Task: determine the pressure for which the mean nearest-neighbour distance of TaCo2Ir (P4/mmm) equals 2.5841 Å to within 0.0020 Å, using PBEsol calculations in VASP 6.6.1. Restrict the search to 0, 5, 10 and 15 GPa, since these are the only settings at which runs can be carried out.

The first run, at 5 GPa, gives 2.5972 Å. At present the value is too high. It is known that pressure usually brings the atoms closer together, so the search moves to 15 GPa. This gives 2.5710 Å. Linearly, the target would lie at about 10.0 GPa. The closest setting available is 10 GPa. It gives 2.5836 Å. This is within the tolerance of the target, so the search ends here.